Which biaxial strain in the (0001) plane gives PtRu5 (P-6m2) the wanted mean nearest-neighbour distance?

Here I looked for the biaxial strain in the (0001) plane that gives PtRu5 (P-6m2) a mean nearest-neighbour distance of 2.613 Å, allowing a deviation of 0.001 Å. All runs used PET-OMAD-S in UPET 0.3.1. Keep in mind that we can only run the calculations at -0.75, 0, +0.75 and +1.5 %, so the answer has to be one of those settings.

At 0 %, the starting point, the result is 2.617 Å.

The current result is too high, and stretching a crystal usually moves its atoms apart. Putting those two together, the next setting to try was -0.75 %. It gave 2.613 Å. Since this is within the tolerance, the search is finished, with two runs in total.